# Locating a target minimum direct gap within a set of crystals of space group I-4m2 that contain sulfur

Calculations with VASP at the LAK level were carried out candidate by candidate to find which of 9 crystals of space group I-4m2 that contain sulfur has a minimum direct gap of 2.044 eV within 0.100 eV. All calculations were carried out on structures that had been relaxed beforehand using PBEsol. The table below gives the known mean atomic mass for all candidates.

| candidate | mean atomic mass (u) |
|---|---|
| Mg2CdS3 | 42.9 |
| In2CuAsS2 | 72.0 |
| Zn5TeS4 | 58.3 |
| Zn7Se2S5 | 55.4 |
| Zn2HgSe2S | 86.9 |
| MgZn2Se2S | 57.5 |
| Zn2CdSe2S | 72.2 |
| In2CuPS2 | 64.7 |
| Zn2CdS3 | 56.6 |

Among crystals of space group I-4m2 that contain sulfur, a higher mean atomic mass has mostly gone with a smaller minimum direct gap in earlier results, and the choice of candidates is guided by this.

The search starts with Mg2CdS3, which yields a minimum direct gap of 3.449 eV. With the result above the target, we turned to Zn5TeS4, whose mean atomic mass of 58.3 u is higher, and found 2.101 eV. As this value agrees with 2.044 eV within the tolerance, this is the crystal sought, and the search ends here.